# How to find the biaxial strain in the (001) plane that gives Al2GaN3 (Cm) a wanted strain normal to the plane

Using PBE in VASP 6.6.1, we calculate the strain normal to the plane of Al2GaN3 (Cm) at several settings of the biaxial strain in the (001) plane, looking for the one that gives 0.66 % within 0.07 %. Runs are available at -1, -0.5, +0.5 and +1 % and at no other settings.

Our starting point is -0.5 %, which gives 0.34 %.

The result is too low, and a crystal that is stretched in a plane usually gets thinner across it. Following that, we choose -1 % for the next run and obtain 0.68 %.

That is within the tolerance, and no further runs are needed.

For the exact value of 0.66 %, interpolation between the runs suggests about -0.971 %.